Locating a target mean nearest-neighbour distance for Na3Bi2 (C2/c) by varying the strain along [100] under uniaxial stress

We seek the strain along [100] under uniaxial stress at which Na3Bi2 (C2/c) attains a mean nearest-neighbour distance of 3.1847 Å, within 0.0007 Å, using PBEsol calculations in VASP 6.6.1. Calculations are, however, available only at -2.4, -1.2, 0, +1.2 and +2.4 %, so the answer must be drawn from these settings alone.

We begin at 0 %, which gives 3.1806 Å. It is known that stretching a crystal usually moves its atoms apart. As the result obtained so far is too low, the search moves accordingly to +2.4 %, where the value is 3.1881 Å. A straight line through the last two runs reaches the target at about +1.3 %. The nearest available setting is +1.2 %, which gives 3.1845 Å. The target of 3.1847 Å is reached at +1.2 %, with a value of 3.1845 Å, after three runs.